The question is at which biaxial strain in the (001) plane the minimum direct gap of MgZnAl4O8 (F-43m) reaches 4.400 eV, within 0.020 eV. We answer it with vdW-DF2 calculations in SIESTA. All structures come from a preceding relaxation carried out with PBE. In this protocol, the allowed settings are fixed to 0, +1.2, +2.4 and +3.6 %. Intermediate settings cannot be run.

Run 1 is made at 0 %. Result: 4.624 eV.

The first run used a setting at one end of the available range, and its result came out too high. Only settings on one side are left to try, so the next run uses +2.4 %. It gives 4.405 eV. Since this value is within the tolerance, we stop here, after two runs.